Goal: an effective hole mass of 0.69 mₑ, within 0.02 mₑ, among 9 crystals that contain aluminium. Method: PBE in Quantum ESPRESSO, applied to one candidate after another. For each candidate, earlier calculations provide the minimum direct gap. These values are collected below.

| candidate | structure | minimum direct gap (eV) |
|---|---|---|
| ScAlGa2O6 | P-6m2 | 2.43 |
| Al4As3P | P3m1 | 1.68 |
| AlSb | wurtzite | 0.94 |
| GaAlP2 | Pmc2_1 | 1.61 |
| La2YAl3O9 | Cmmm | 3.51 |
| AlInS3 | R32 | 1.47 |
| AlGa5N6 | Cm | 2.08 |
| AlAuSe2 | P6_3/mmc | 1.10 |
| Al2AsP | Pm | 1.41 |

For crystals that contain aluminium, minimum direct gap and effective hole mass tend to rise together. A larger minimum direct gap mostly means a larger effective hole mass. This trend steers the search.

1. First candidate: AlAuSe2, with an effective hole mass of 0.52 mₑ.
2. Too low. The next choice is GaAlP2, whose minimum direct gap is larger, at 1.61 eV. Its result is 0.34 mₑ.
3. The rule of thumb does not hold for GaAlP2. Its result moved away from the target. Clearly, the minimum direct gap is not the only factor. We are below the target. We pick a crystal with a larger minimum direct gap. That is ScAlGa2O6, with 2.43 eV, and it gives 0.70 mₑ.

This crystal is the one sought. The search took three runs.